Which of these 11 crystals that contain niobium has a maximum zone-centre phonon frequency without LO shift of 250.9 cm⁻¹, within 20.0 cm⁻¹? To find out, I calculate the maximum zone-centre phonon frequency without LO shift for one candidate at a time with r2SCAN in the unnamed plane-wave code.

Earlier calculations give the mean nearest-neighbour distance for every candidate, as follows:

| candidate | structure | mean nearest-neighbour distance (Å) |
|---|---|---|
| NbInPb2O6 | Amm2 | 2.03 |
| Ti2NbAl5 | P4/mmm | 2.77 |
| TaNbC | P-3m1 | 2.19 |
| K3Ta2NbO9 | P4/mmm | 2.16 |
| NbCu3Se4 | P-43m | 2.45 |
| NbMo3 | P2/m | 2.75 |
| Ta4NbC5 | P-6m2 | 2.27 |
| CsNbO3 | P4mm | 2.11 |
| Y3NbO7 | Pnma | 2.09 |
| NbVMo | I4mm | 2.68 |
| Nb2CN | R-3m | 2.20 |

Earlier results for crystals that contain niobium show that those with a larger mean nearest-neighbour distance mostly have a lower maximum zone-centre phonon frequency without LO shift, so I used that to guide the choice. The first calculation, for Ta4NbC5, gave 660.8 cm⁻¹. Since the result is above the target, I moved to a larger mean nearest-neighbour distance and took NbMo3 (2.75 Å), which gave 260.2 cm⁻¹. That matches the target of 250.9 cm⁻¹ within the tolerance, so this is the crystal I was looking for. It took two runs to find it.